## Screening films that contain sodium for a target work function

We look among 12 films that contain sodium for one with a work function of 3.582 eV, within 0.090 eV. Each candidate is calculated separately with PBEsol in VASP 6.6.1. Before starting, it helps to collect what earlier calculations tell us about the mean nearest-neighbour distance of each candidate:

```
candidate       crystal structure                     film  mean nearest-neighbour distance (Å)
NaBi3(0001)              P6_3/mmc                    5.6 Å                                3.332
Na2LiTe3(100)                Cmcm                   21.1 Å                                3.026
NaLiAsPN4(100)                I-4                    7.4 Å                                1.805
NaCoO2(010)                  Pmmn                    8.6 Å                                1.983
NaNiSe2(001)                 C2/c                    4.9 Å                                2.388
NaMoSO(11-20)                 R3m                    7.6 Å                                2.133
Na2HgSn(110)                F-43m                    5.1 Å                                2.969
NaMnSb(100)                P4/nmm                    4.3 Å                                2.731
NaCo2AgO4(010)               C2/m                    4.3 Å                                1.928
NaLi(110)                       –  10 Å, Na at the surface                                2.949
NaCO2(001)                 P2_1/c                   15.6 Å                                1.526
NaLiO4(110)                  P2/m                   10.2 Å                                1.621
```

Previous results for films that contain sodium indicate that the work function is mostly smaller when the mean nearest-neighbour distance is larger. That helps us choose among the candidates. We start with NaLiAsPN4(100) and obtain 5.864 eV. That is too high, so the next candidate has a larger mean nearest-neighbour distance: NaBi3(0001), with 3.332 Å. It gives 3.632 eV. This crystal matches the target of 3.582 eV, and the search ends after two runs.